A search among crystals of three elements for a given minimum direct gap

The goal is a minimum direct gap of 0.77 eV, within 0.06 eV, among 11 crystals of three elements. The candidates are calculated one by one with LDA in Quantum ESPRESSO.

From previous calculations we already know the mean nearest-neighbour distance of each candidate. These values are listed here.

| candidate | structure | mean nearest-neighbour distance (Å) |
|---|---|---|
| Al2InSb3 | I-4m2 | 2.670 |
| ZnGeP2 | I-42d | 2.316 |
| Cd2HgF6 | Immm | 2.304 |
| Ti2N2O | Cmc2_1 | 1.829 |
| MgZnO2 | P-4m2 | 1.947 |
| CaBe2P2 | P-3m1 | 2.326 |
| Al3As2P | I-4m2 | 2.402 |
| Sc3BN4 | P3m1 | 1.870 |
| WSeS | P-6m2 | 2.451 |
| Cd2SeS | P3m1 | 2.525 |
| LiZnAs | half-Heusler | 2.510 |

The choice is guided by a pattern seen in earlier results for crystals of three elements: a larger mean nearest-neighbour distance mostly comes with a smaller minimum direct gap.

The first candidate is CaBe2P2, and its minimum direct gap comes out as 1.26 eV. Because the result is too high, we choose Cd2SeS next, whose mean nearest-neighbour distance of 2.525 Å is larger. Its value is 0.56 eV. A linear estimate based on the last two results points to a mean nearest-neighbour distance of about 2.465 Å. Among the candidates still open, WSeS (2.451 Å) is nearest, giving 1.05 eV. Drawing a straight line through the two latest results suggests a mean nearest-neighbour distance of roughly 2.493 Å. The closest remaining crystal is LiZnAs, at 2.510 Å, which yields 0.76 eV. With this result the search is complete, as this crystal is the one we set out to find.